Al2GaInSe6 (R3): volume per atom against strain along [11-20] under uniaxial stress

Search for the strain along [11-20] under uniaxial stress that brings the volume per atom of Al2GaInSe6 (R3) to 21.919 Å³, within 0.010 Å³, using PBEsol calculations in GPAW. We are restricted to -1, 0, +1 and +2 %. Any other setting cannot be run.

Starting at 0 % gives 21.748 Å³.

+1 % next, because the value is too low and stretching a crystal usually gives it more volume. Result: 21.828 Å³.

From a linear estimate the target lies at about +2.1 %. The run at +2 %, as near as is available, gives 21.912 Å³.

That meets the target of 21.919 Å³ within tolerance. No further runs needed.